For GeSnSe2 (Cmc2_1), the biaxial strain in the (100) plane is sought at which the band gap equals 0.27 eV within 0.01 eV. All runs use LDA in PySCF. The geometries used here come from an earlier relaxation with rev-vdW-DF2. Of all possible settings, only 0, +0.8, +1.6 and +2.4 % are covered by calculations.

The search begins at 0 %, with a result of 0.22 eV.
Too low a value at the very first setting, which lies at one end of the range, leaves settings on one side only. Of these, +1.6 % is tried next and gives 0.30 eV.
Drawing a straight line through the two latest results puts the target near +1.00 %. At +0.8 %, the nearest setting, the result is 0.26 eV.
Here the result is close enough to 0.27 eV to fall within the tolerance, which ends the search.